**Tuning the volume per atom of VWMo2Te8 (Pm) through the biaxial strain in the (001) plane**

The volume per atom of VWMo2Te8 (Pm) is to be brought to 23.720 Å³, within 0.030 Å³, by choice of the biaxial strain in the (001) plane. Runs at several settings are calculated with PBE+D3(BJ) in VASP 6.6.1. The runs are restricted to -1, -0.5, 0, +0.5 and +1 %.

At 0 %, a value of 23.858 Å³ is found in the first run.

It is known that stretching a crystal usually gives it more volume. With the current value too high, the search was therefore moved to −1 %, which gave 23.579 Å³.

Linear estimation from the last two runs points to about −0.49 %, so −0.5 % is used as the nearest setting. This yields 23.716 Å³.

The result lies close enough to the target, and no further runs are needed. In total, three runs were made.